**Locating a crystal with a specified formation energy among crystals that contain niobium**

Among 11 crystals that contain niobium, we look for one whose formation energy lies within 0.10 eV/atom of -0.46 eV/atom. The calculations use VASP 6.6.1 at the LAK level, one candidate at a time. The candidates and their mean nearest-neighbour distance, as found in earlier calculations, are as follows.

| candidate | structure | mean nearest-neighbour distance (Å) |
|---|---|---|
| NbAlW2 | Heusler | 2.78 |
| ScNbO4 | P-4m2 | 2.04 |
| TaNbRe2 | C2/m | 2.77 |
| Zr2NbCN2 | Imm2 | 2.26 |
| Ta2Nb3N5 | R-3m | 2.21 |
| LuNbO4 | P-4m2 | 2.10 |
| NbAlCo2 | Heusler | 2.61 |
| Nb2PC | P6_3/mmc | 2.33 |
| NbCo2Pt | Heusler | 2.67 |
| ZrTi3NbN5 | I4mm | 2.14 |
| NbMo | Cmmm | 2.81 |

The choice of candidate is guided by earlier results for crystals that contain niobium: in these, the mean nearest-neighbour distance and formation energy mostly rise together, so a larger mean nearest-neighbour distance points to a higher formation energy.

For the first candidate, NbAlW2, the result is 0.15 eV/atom.

Too high. The next choice is NbAlCo2, whose mean nearest-neighbour distance of 2.61 Å is smaller, and it yields -0.42 eV/atom.

That matches the target within the tolerance, and the search stops.